Share of P replaced by C and the maximum zone-centre vibration frequency of MoP (WC type)

For MoP (WC type), the share of P replaced by C is sought at which the maximum zone-centre vibration frequency equals 542.0 cm⁻¹, with a tolerance of 10.0 cm⁻¹. The values are obtained from calculations with r2SCAN in VASP 6.6.1. Results can be obtained at 0, 33.3, 66.7 and 100 %, and at no other settings.

At 0 %, the first run produces a value of 408.3 cm⁻¹.
Because the initial run employed an extreme setting and its result fell short of the target, the search can continue in one direction only. The setting 66.7 % is taken next and yields 542.3 cm⁻¹.
With this result the target of 542.0 cm⁻¹ is met within the tolerance, and the search is complete.
An interpolation between the runs indicates that exactly 542.0 cm⁻¹ corresponds to about 66.6 %.